## Finding the pressure that gives GeBi2Te2S2 (I-4m2) a chosen mean nearest-neighbour distance

The aim is to find the pressure at which GeBi2Te2S2 (I-4m2) has a mean nearest-neighbour distance of 2.8690 Å, to within 0.0050 Å. Each trial setting is calculated with MACE-MPA-0 using MACE. Runs are available at 0, 2, 4, 6 and 8 GPa and at no other settings.

The first run, at 0 GPa, gives 2.8975 Å. The value obtained so far is too high. Since pressure usually brings the atoms closer together, the next run uses 2 GPa, which gives 2.8681 Å. That is within the tolerance, and the search stops here, after two runs in total. By interpolation between the runs, exactly 2.8690 Å would fall at roughly 1.94 GPa.